Aim: to find the strain along [001] under uniaxial stress at which the minimum optical phonon frequency of GeO2 (P4_2/mnm) reaches 223.6 cm⁻¹, within 1.0 cm⁻¹. Method: rigid-ion Morse calculations in LAMMPS. The available settings are limited to -1, 0, +1 and +2 %, and each run uses one of these.

Starting at 0 %, the calculation yields 217.8 cm⁻¹. The result lies below the target. A single run cannot indicate the direction of change, so a second is made at +2 %, returning 203.1 cm⁻¹. Drawing a straight line through the two latest results puts the target near -0.8 %, so the next run is at -1 %. It gives 223.7 cm⁻¹. With this result inside the tolerance, the search is concluded.